# Finding the biaxial strain in the (001) plane at which FeCoNiPt (Pmmm) reaches a set volume per atom

Sought is the biaxial strain in the (001) plane that brings the volume per atom of FeCoNiPt (Pmmm) to 12.666 Å³, to within 0.020 Å³, as calculated with PW91 in SIESTA. Results can be obtained for -1.6, -0.8, 0, +0.8 and +1.6 %, and for no other settings.

The first run, at 0 %, gives 12.485 Å³.

So far the result is too low, and stretching a crystal usually gives it more volume. This points to +1.6 % as the next setting. It gives 12.667 Å³.

Here the result meets the target of 12.666 Å³ within the tolerance, and the search is finished.